We are looking for a crystal among 10 crystals that contain barium with a linear thermal expansion coefficient at 300 K of 20 ×10⁻⁶/K, give or take 1 ×10⁻⁶/K. Each candidate is calculated in turn with PBEsol in Quantum ESPRESSO.

From previous calculations, we already know the bulk modulus of every candidate. They are listed below.

\begin{tabular}{lrr}
\hline
candidate & structure & bulk modulus (GPa) \\
\hline
BaScGeH & P-6m2 & 50 \\
BaSrNbAlO6 & F-43m & 177 \\
BaCd2P2 & P-3m1 & 59 \\
BaGe & Cmcm & 33 \\
Ba3Al3SiGe2H3 & R3 & 52 \\
BaSr2Hg3 & P-3m1 & 31 \\
BaPb & Cmcm & 28 \\
BaZrO3 & I4/mcm & 158 \\
BaLi & CsCl type & 11 \\
BaCd & CsCl type & 24 \\
\hline
\end{tabular}

In earlier results for crystals that contain barium, the crystals with a smaller linear thermal expansion coefficient at 300 K were mostly the ones with a higher bulk modulus, so we use the bulk modulus to guide the search.

1. First up is Ba3Al3SiGe2H3, with a linear thermal expansion coefficient at 300 K of 12 ×10⁻⁶/K.
2. That is too low, so we pick a crystal with a lower bulk modulus next: BaLi, whose bulk modulus is 11 GPa. It gives 21 ×10⁻⁶/K.

This is close enough to the target of 20 ×10⁻⁶/K, so the search ends with this crystal after two runs.